The share of P replaced by As at which the lattice parameter a of B2SbP (P3m1) reaches 3.5395 Å within 0.0070 Å is sought. It is determined by SevenNet-l3i5 calculations with SevenNet. Calculations can be carried out only at 0, 33.3, 66.7 and 100 %.

The first run, at 66.7 %, gives 3.4921 Å.

Too low. A second run at 0 % is needed to establish the direction and gives 3.4035 Å.

The last step went the wrong way, so 100 %, on the other side, is tried next. It gives 3.5391 Å.

This result lies within the tolerance of the target value, so no further runs were made.